**Finding a crystal among crystals of space group Immm that has the wanted maximum zone-centre phonon frequency without LO shift**

We looked for a crystal with a maximum zone-centre phonon frequency without LO shift of 356.8 cm⁻¹, give or take 20.0 cm⁻¹, among 10 crystals of space group Immm. Candidates were calculated one by one with SevenNet-l3i5 in SevenNet 0.13.0.

The table below lists the volume per atom of each candidate, as found in earlier calculations.

| candidate | volume per atom (Å³) |
|---|---|
| Hf3Ru2N5 | 11.26 |
| Sc2Al2InN5 | 10.84 |
| BiSbTe3 | 33.65 |
| Al6NiRh2Ru3 | 13.34 |
| Ir3WO8 | 11.30 |
| Ti2WN3 | 9.84 |
| Ti3TaO8 | 11.10 |
| SiGe2SnO8 | 10.01 |
| Ti3WO8 | 11.14 |
| CuAg2PdSn2 | 19.31 |

Earlier results for crystals of space group Immm show that those with a larger volume per atom mostly have a lower maximum zone-centre phonon frequency without LO shift. This helps decide which candidate to try next.

A first calculation for Hf3Ru2N5 gives a maximum zone-centre phonon frequency without LO shift of 537.2 cm⁻¹. Since that is too high, we pick CuAg2PdSn2, whose volume per atom is larger at 19.31 Å³. Its result is 158.9 cm⁻¹. Going by a linear estimate through the last two results, the target needs a volume per atom of about 15.10 Å³. Next is Al6NiRh2Ru3, closest at 13.34 Å³, which gives 349.6 cm⁻¹. That fits, so the search stops with this crystal.